### The minimum direct gap of crystals that contain tin: locating a chosen value

Among 11 crystals that contain tin, the aim is to find one with a minimum direct gap of 2.123 eV, within 0.060 eV, by calculating the minimum direct gap with LDA in SIESTA for one candidate after another.

Earlier calculations provide the formation energy for every candidate, as collected in the following table.

```
candidate,formation energy (eV/atom)
TiSnN2Cl2 (Pmm2),-1.21
ZrSnPb2O6 (P4/mmm),-2.23
ScSnSe2I (I-4m2),-0.99
MgSn3O4 (P4mm),-1.84
CdSnO2 (I4mm),-1.41
Mg2Sn2SeS3 (Cm),-1.00
Sn4TeSeS2 (Pm),-0.47
SrCaSn2O6 (P4/mmm),-2.49
Zn2SiSnP4 (I-4),-0.22
SrSnO3 (cubic perovskite),-2.57
Ba3Sn2O7 (I4/mmm),-2.73
```

Earlier results for crystals that contain tin show that those with a higher formation energy mostly have a smaller minimum direct gap, which guides the choice among these candidates.

The first candidate is Zn2SiSnP4, and its minimum direct gap comes out as 1.429 eV.

Too low a result calls for a lower formation energy, and Mg2Sn2SeS3, with −1.00 eV/atom, gives 0.635 eV.

Against expectation, Mg2Sn2SeS3 led away from the target, so factors besides the formation energy matter. The search continues nonetheless. Next, because the value is too low, comes Ba3Sn2O7, whose formation energy of −2.73 eV/atom is lower. Its result is 2.161 eV.

The crystal thus meets the target within the tolerance, and the search ended.